## Value of pressure giving a required lattice parameter a for Cs2AuBiBr6 (P4/mmm)

Which pressure gives Cs2AuBiBr6 (P4/mmm) a lattice parameter a of 5.42 Å, within 0.01 Å? This is determined with PBEsol in GPAW 26.7.0. The settings open to calculation are 0, 1, 2, 3 and 4 GPa, and no others.

A first run at 0 GPa yields 5.59 Å. So far the result is too high, and because pressure usually shortens the lattice parameters, the search moves to 1 GPa: 5.54 Å. A linear estimate through the last two results gives about 3.4 GPa. Nearest available is 3 GPa: 5.45 Å. A straight line through the last two runs reaches the target at about 3.7 GPa. The nearest available setting, 4 GPa, gives 5.42 Å. That is close enough to the target, so the search stops here.